This study addressed the pressure required for a change in volume per atom of −2.5 % in PbTiO3 (cubic perovskite), within 0.2 %. The change in volume per atom was calculated with MACE-MPA-0+D3(BJ) using MACE. Only the settings 2.5, 5, 7.5 and 10 GPa were available for the calculations.

A first calculation was performed at 2.5 GPa and yielded −1.3 %. An extreme setting was used first, and its result was too high. This left settings on one side only. Of these, 7.5 GPa was calculated next, with a result of −3.6 %. Drawing a straight line through the last two points gave an estimate of about 5.1 GPa. The nearest available setting was 5 GPa, which gave −2.5 %. The result was accordingly accepted as matching the target of −2.5 %, and the search was stopped.